At which strain along [010] under uniaxial stress does the volume per atom of AlGa2InSb4 (Pmm2) reach 32.379 Å³, within 0.030 Å³? Calculations with PBE in VASP can answer this. Runs were possible at a fixed set of settings only. These were 0, +1.5, +3 and +4.5 %.

We start at 0 %. The result is 31.729 Å³. It is known that stretching a crystal usually gives it more volume. With the value too low, the search turns to +1.5 %. The result there is 31.961 Å³. A linear estimate from the last two results points to about +4.2 %. We run the closest setting, +4.5 %, and get 32.377 Å³. The target is reached, and the search ends after three runs.